Which of 10 point defects in crystals that contain nitrogen has a maximum gap near the Fermi level of 1.63 eV, within 0.08 eV? The maximum gap near the Fermi level is calculated with r2SCAN in the unnamed code, one candidate at a time. The following table collects the distance to the site's neighbours of the candidates from earlier calculations.

| candidate | crystal structure | defect | mean distance to neighbours (Å) |
|---|---|---|---|
| YSc5In2N8 | R3m | Si-doped, cell of 48 atoms | 2.5853 |
| CN | Pnnm | Se-doped, cell of 64 atoms | 1.9193 |
| CuPN2 | I-42d | As-doped, cell of 40 atoms | 1.7888 |
| NiCN2 | Cmcm | O-doped, cell of 32 atoms | 1.2076 |
| ZnAl6SiN8 | Pm | O-doped, cell of 32 atoms | 1.9944 |
| SiGe5N8 | I-4 | S-doped, cell of 28 atoms | 2.2548 |
| SiGeSnN4 | P2_1/m | Ce-doped, cell of 28 atoms | 2.1718 |
| Mg3BN3 | P4/mmm | O-doped, cell of 56 atoms | 2.1802 |
| Al2GaInN4 | P-42m | Sn-doped, +1% biaxial strain in the (001) plane, cell of 32 atoms | 2.1089 |
| Y2C3N6 | C2/m | Ga-doped, cell of 33 atoms | 1.7243 |

Within point defects in crystals that contain nitrogen, the maximum gap near the Fermi level has mostly been smaller where the distance to the site's neighbours is larger, according to earlier results. This rule, limited to point defects in crystals that contain nitrogen, steers the choice of candidates. We begin with O-doped Mg3BN3. Its maximum gap near the Fermi level comes out as 0.77 eV. Since the result lies below the target, we turn to a crystal with a smaller distance to the site's neighbours. This is As-doped CuPN2, at 1.7888 Å, and it gives 2.02 eV. A straight line through the last two results puts the target at a distance to the site's neighbours of about 1.9109 Å. Of the candidates left, Se-doped CN comes nearest (1.9193 Å), and it gives 1.58 eV. This crystal is the one that was looked for, so the search ends here.